I want to know at which biaxial strain in the (0001) plane the net spin moment per atom of YFe5 (P6/mmm) reaches 1.568 μB, within 0.006 μB. I answer this with PBEsol calculations in VASP 6.6.1. The available runs cover -1.2, 0, +1.2 and +2.4 % and nothing in between.

The first run, at 0 %, gives 1.481 μB. The value is too low. With a single run I cannot tell the direction, so I make a second run at +1.2 %, which gives 1.517 μB. Drawing a straight line through the last two results puts the target at about +2.9 %. At +2.4 %, the nearest setting I can use, the result is 1.568 μB. This result meets the target within the tolerance, and three runs were enough.